# Target lattice parameter a for TiN (WC type): search over share of Ti replaced by Hf

At which share of Ti replaced by Hf does the lattice parameter a of TiN (WC type) reach 3.0408 Å, within 0.0100 Å? Calculations with PBEsol in Quantum ESPRESSO 7.5 answer this. Runs are possible only at 0, 33.3, 66.7 and 100 %.

The first run, at 33.3 %, gives 2.9488 Å. The result lies below the target, and a single run gives no direction. The run at 0 % gives 2.8705 Å. From a straight line through the last two results, the target lies near 72 %. At 66.7 %, the closest available setting, the result is 3.0120 Å. Since the last step fell short, the next run goes on to 100 % and gives 3.0637 Å. The search ends without a match: the results for 66.7 % and 100 %, adjacent settings, lie on either side of 3.0408 Å, yet both miss the tolerance. 100 % comes closest, giving 3.0637 Å. Interpolating linearly between them gives about 85 %.

Each run from this workflow appears below, in the sequence in which it was made.

```
share replaced (%)   a (Å)
33.3                2.9488
0                   2.8705
66.7                3.0120
100                 3.0637
```